# Setting the band gap of Sn4Se3S5 (single layer) by share of Sn replaced by Ge

This memo tracks a search on Sn4Se3S5 (single layer). The share of Sn replaced by Ge is varied until the band gap is 0.433 eV within 0.050 eV. All runs use revPBE in PySCF. All geometries come from a prior relaxation with PBEsol. Runs are possible at 0, 25, 50, 75 and 100 % only.

The first run is at 75 %. It gives 0.219 eV. The result falls short. A second setting is needed to see the slope. At 100 % we get 0.000 eV. A straight line through the last two runs reaches the target at about 51 %. The nearest available setting is 50 %. It gives 0.438 eV. The result is close enough to 0.433 eV. The search ends here, after three runs.